Target density within crystals that contain platinum

Which of these 9 crystals that contain platinum has a density of 7.6 g/cm³, give or take 0.3 g/cm³? We work through them one by one with revPBE runs in SIESTA 5.4.2.

The mean atomic mass of each candidate is already known:

```
candidate,mean atomic mass (u)
Ni3PtSi4 (Pm),60.44
NiPt (R-3m),126.89
Al8Ni2PtRu (C2),52.45
Al4CoCu2Pt (Pmm2),61.13
Ni2Pt2Si3Ge (Pm),83.05
PtSi (Pnma),111.58
NiPt3Si4 (Pm),94.53
PtWO4 (P2/c),73.82
PtRu2 (C2/c),132.41
```

For crystals that contain platinum, past results show mean atomic mass and density mostly rising together: a higher mean atomic mass, a higher density. That steers the search.

Starting with PtRu2: 15.1 g/cm³.

Since the value exceeds the target, the next candidate is Al4CoCu2Pt, whose mean atomic mass is lower at 61.13 u. Its result is 7.6 g/cm³.

That settles it: this is the crystal we were looking for.